A crystal with a band gap of 0.78 eV, to within 0.10 eV, is to be found among 11 crystals that contain calcium. Each candidate is calculated in turn with LDA in ABINIT. Prior to these calculations, all structures were relaxed with r2SCAN.

The following table gives the known mean atomic mass of each candidate.

<table>
<tr><th>candidate</th><th>structure</th><th>mean atomic mass (u)</th></tr>
<tr><td>CaTi2PbO6</td><td>P4mm</td><td>44</td></tr>
<tr><td>CaTiPb2O6</td><td>P4mm</td><td>60</td></tr>
<tr><td>CaNbVO6</td><td>Cm</td><td>31</td></tr>
<tr><td>BaCaTi2O6</td><td>P4mm</td><td>37</td></tr>
<tr><td>CaSiAsP</td><td>I2_12_12_1</td><td>44</td></tr>
<tr><td>CaWS4</td><td>I4_1/a</td><td>59</td></tr>
<tr><td>CaWO4</td><td>I4_1/a</td><td>48</td></tr>
<tr><td>CaMgSnPBr3</td><td>Pmmm</td><td>65</td></tr>
<tr><td>CaWSe4</td><td>I4_1/a</td><td>90</td></tr>
<tr><td>CaWO3</td><td>cubic perovskite</td><td>54</td></tr>
<tr><td>Ca4Bi2O</td><td>I4/mmm</td><td>85</td></tr>
</table>

A trend known from earlier results for crystals that contain calcium was used: a higher mean atomic mass mostly goes with a smaller band gap.

The search begins with CaNbVO6, which gives 2.59 eV.

A crystal with a higher mean atomic mass is required, as the last value is too high. CaWS4, whose mean atomic mass is 59 u, yields 0.83 eV.

The target 0.78 eV is thereby met, so this crystal was taken as the one looked for.